## Finding a crystal with a given band gap among crystals that contain selenium

The question is which of 14 crystals that contain selenium reaches a band gap of 3.49 eV, to within 0.07 eV. Each candidate is calculated separately with PBEsol+D3(BJ), using GPAW 26.7.0. The structures used here are not relaxed with the same method. They were relaxed earlier with PBEsol. We already know the mean atomic mass of each candidate. These values are listed here.

```
candidate      structure  mean atomic mass (u)
Zn3HgTe2Se2         Pmm2                101.23
CaSeO4            I4_1/a                 30.51
Mg3Zn2CdSe3S3       P31m                 54.10
LiInSe2            I-42d                 69.93
CdSe2C2               Pc                 58.87
Cu3Ag2Se4          P-43m                 80.25
Zn2HgSe3            Imm2                 94.71
AuSbSe2             P3m1                119.17
Mg10TeSe8S            Cm                 51.72
CdHg3Se2S2          P3m1                117.03
ZnSe2C2               Pc                 49.47
MgZn2SeS2           P3m1                 49.69
Zn4SeS3            P-43m                 54.58
GaCuSe2            I-42d                 72.80
```

The choice is guided by earlier results for crystals that contain selenium. In these, the crystals with a higher mean atomic mass mostly have a smaller band gap. The first calculation is for Zn2HgSe3 and gives 0.33 eV. Too low. Following the rule of thumb, we pick CaSeO4, with a lower mean atomic mass of 30.51 u. The result is 3.45 eV. No further crystals need to be checked, because this result is within the tolerance. This crystal is the one that was looked for.